Aim: to find which of 14 crystals that contain oxygen has a mean nearest-neighbour distance of 2.16 Å, within 0.02 Å. The mean nearest-neighbour distance is calculated with PW91 in SIESTA, one candidate at a time.

Already available for all candidates is the mean atomic mass, tabulated below.

\begin{tabular}{lr}
\hline
candidate & mean atomic mass (u) \\
\hline
AlInO3 (R-3c) & 37.96 \\
YVO4 (I4\_1/a) & 33.97 \\
LiNbO3 (R-3) & 29.57 \\
Ba2HfReO6 (P4/mmm) & 73.54 \\
Ba3PbS2O10 (Cm) & 52.71 \\
AlInCu2O4 (P2/m) & 41.61 \\
CuRhO2 (R-3m) & 49.61 \\
BaSrZrHfO6 (Pmmm) & 59.07 \\
MgZnO2 (P3m1) & 30.42 \\
KScSn2O6 (Pmm2) & 41.75 \\
Ba2ScTaO6 (Fm-3m) & 59.66 \\
BaSrHfTiO6 (Cm) & 54.73 \\
SiSn3O8 (Cmmm) & 42.68 \\
Si2GeO6 (C222) & 24.98 \\
\hline
\end{tabular}

Among crystals that contain oxygen, earlier calculations indicate that a higher mean atomic mass usually goes with a larger mean nearest-neighbour distance, and the search is guided accordingly.

The calculation of CuRhO2, as first candidate, yields 1.91 Å.

This is too low, so a crystal with a higher mean atomic mass is taken next: Ba2HfReO6, with 73.54 u. It gives 2.22 Å.

This is too high, so a crystal with a lower mean atomic mass is taken next: Ba2ScTaO6, with 59.66 u. It gives 2.21 Å.

Too high. Moving to a lower mean atomic mass, the search takes BaSrHfTiO6, whose mean atomic mass is 54.73 u, and obtains 2.17 Å.

The crystal sought has thus been found, and the search is complete.